**The mean nearest-neighbour distance of CuAg (R-3m) as a function of the thickness of a film with (11-20) faces**

A search was made for the thickness of a film with (11-20) faces at which the mean nearest-neighbour distance of CuAg (R-3m) equals 2.6327 Å to within 0.0030 Å, using EAM as implemented in LAMMPS 22 Jul 2025. Calculations are available only at 5.5, 6.9, 8.3 and 9.6 Å, so the search is confined to these settings.

The search begins at 6.9 Å, where the value is 2.6159 Å. The value is too low, but the direction of the required change is not yet known. A calculation at 8.3 Å gives 2.6225 Å. The last step went in the right direction but not far enough, so the next calculation is made further on, at 9.6 Å. It gives 2.6346 Å. This lies within the tolerance, and the search ended there.